At which biaxial strain in the (001) plane does the volume per atom of In4SbAs2P (Pmm2) reach 27.851 Å³, within 0.060 Å³? Calculations with LDA in CP2K 2026.2 are used to find out. The accessible settings are limited to -2.4, -1.2, 0, +1.2 and +2.4 %.

Run one is made at 0 % and gives 28.336 Å³.

It is established that stretching a crystal usually gives it more volume. With the value so far too high, the search continues at -2.4 %. The result is 27.704 Å³.

Since the target falls between the values at -2.4 % and 0 %, -1.2 % is tried next. It gives 28.028 Å³.

The target of 27.851 Å³ falls between the results of the neighbouring settings -2.4 % and -1.2 %. Both results lie outside the tolerance, so no setting is found. Of the two, -2.4 % comes closest, with 27.704 Å³. Interpolating linearly gives about -1.9 %.